# Search over biaxial strain in its plane for a target minimum direct gap of ZrTiS6 (single layer)

This search looked for the biaxial strain in its plane that brought the minimum direct gap of ZrTiS6 (single layer) to 1.115 eV, within 0.007 eV, using LAK calculations in VASP. The structures used here had first been relaxed with PBEsol. Runs were possible only at 0, +1.5, +3 and +4.5 %.

The search began at +1.5 %, which gave 1.175 eV. Since the result was too high and a single run did not show the direction, +3 % was tried next. The value there was 1.221 eV. A straight line through the last two runs reached the target at about −0.5 %. The nearest available setting was 0 %, which gave 1.120 eV. That value was close enough to 1.115 eV, and the search stopped there, having taken three runs.